The question addressed was which of 9 films that contain aluminium would have a surface energy of 1.82 J/m² with a tolerance of 0.04 J/m². Calculations with MEAM in LAMMPS 22 Jul 2025 were performed on one candidate at a time.

Previously calculated values of the mean nearest-neighbour distance for the candidates were as follows.

```
candidate        crystal structure    film  mean nearest-neighbour distance (Å)
Al2Co(11-20)             CdI2 type   6.9 Å                               2.3833
Al4Ni(110)                    I4/m   4.3 Å                               2.5988
TiAl2Ni(100)                I4/mmm   4.3 Å                               2.6341
Al3Fe4(101)                 I4/mmm   8.7 Å                               2.4879
AlPd8(001)                  I4/mmm   3.9 Å                               2.6173
Al2Pt(111)            antifluorite  10.2 Å                               2.5439
TiAlN2(11-20)                 R-3m   5.8 Å                               2.0163
Al2Ni(001)                    Immm   4.0 Å                               2.5824
TiAl3Ni2(10-10)              P-3m1   7.2 Å                               2.4909
```

The choice of candidates was guided by earlier results for films that contain aluminium, in which the surface energy was mostly lower where the mean nearest-neighbour distance was larger.

The search began with Al4Ni(110), which gave a surface energy of 1.20 J/m².

Being too low, the result led to the choice of Al2Co(11-20), a crystal with a smaller mean nearest-neighbour distance of 2.3833 Å, which yielded 1.53 J/m².

The value lay below the target, so the search moved to a smaller mean nearest-neighbour distance. For TiAlN2(11-20), with 2.0163 Å, the calculation gave 2.58 J/m².

The search, which comprised three runs in total, did not produce the wanted crystal. Its guiding rule and the results obtained up to that point required a mean nearest-neighbour distance from 2.0163 Å to 2.3833 Å, and no remaining candidate met this condition. The nearest result, 1.53 J/m², belonged to Al2Co(11-20).